A crystal with a set electron affinity among films with (110) faces that contain tellurium

The aim is to find, among 9 films with (110) faces that contain tellurium, one with an electron affinity of 2.4 eV, within 0.1 eV. Candidates are calculated one by one with LDA in SIESTA.

The band gap of every candidate is known from earlier calculations:

```json
[
  {"candidate": "SnPb2TeSe2(110)", "crystal structure": "I4/mmm", "film": "9.2 Å", "band gap (eV)": 0.3},
  {"candidate": "LiTeH(110)", "crystal structure": "Pmc2_1", "film": "7.4 Å", "band gap (eV)": 2.6},
  {"candidate": "Cd2TeS(110)", "crystal structure": "–", "film": "9 Å, S at the surface", "band gap (eV)": 1.1},
  {"candidate": "Hg3TeS2(110)", "crystal structure": "–", "film": "7 Å, S at the surface", "band gap (eV)": 0.5},
  {"candidate": "SrZnTe2(110)", "crystal structure": "–", "film": "9 Å, Zn at the surface", "band gap (eV)": 0.2},
  {"candidate": "Na2Te(110)", "crystal structure": "antifluorite", "film": "10.2 Å", "band gap (eV)": 2.3},
  {"candidate": "SrPbTe2(110)", "crystal structure": "–", "film": "9 Å, Pb at the surface", "band gap (eV)": 0.8},
  {"candidate": "HgTe(110)", "crystal structure": "–", "film": "7 Å, Te at the surface", "band gap (eV)": 1.1},
  {"candidate": "BaSrTe2(110)", "crystal structure": "–", "film": "9 Å, Ba at the surface", "band gap (eV)": 1.9}
]
```

Earlier results for films with (110) faces that contain tellurium show that a larger band gap mostly goes with a smaller electron affinity. This guides the choice.

For SrPbTe2(110), the first candidate, the electron affinity comes out as 4.5 eV. Since the result lies above the target, Na2Te(110) comes next, with a larger band gap of 2.3 eV. Its value is 2.4 eV. This crystal fits the target, and no further candidates are needed.